Screening sheets that contain selenium for a crystal with a given electron affinity

We want to find, among 10 sheets that contain selenium, one whose electron affinity is 4.351 eV to within 0.060 eV. Each candidate is calculated in turn with r2SCAN in GPAW. The geometries used here come from an earlier relaxation with r2SCAN+D3(BJ).

For each candidate the band gap is already known from earlier calculations. These values are collected below.

```
candidate                            form  band gap (eV)
AlSe                             2 layers           1.97
InSe                         single layer           2.03
Bi2Se3                           3 layers           0.72
Sn4TeSe4S3                   single layer           1.02
MoTeSe                           4 layers           0.62
Pt2SnSe4S2                       2 layers           1.47
Hf2TeSeS2                        2 layers           0.30
HfSe2                            4 layers           0.86
SnSe2       parallel, Se over a deeper Se           1.03
GaSe                             3 layers           1.88
```

Since earlier results for sheets that contain selenium show that a larger band gap mostly goes with a smaller electron affinity, this trend serves as a guide in the search. The search opens with HfSe2, whose electron affinity is 5.016 eV. Being above the target, this points to a larger band gap, so we try Pt2SnSe4S2 at 1.47 eV. It yields 4.555 eV. The last two results, taken along a straight line, point to a band gap of about 1.74 eV. Among those left, GaSe with 1.88 eV is nearest, and it gives 3.689 eV. Here the search comes to an end without success. According to the guiding rule and the values computed so far, the wanted crystal should have a band gap from 1.47 eV to 1.88 eV, but no untried candidate lies in that range. The nearest result was that of Pt2SnSe4S2, 4.555 eV.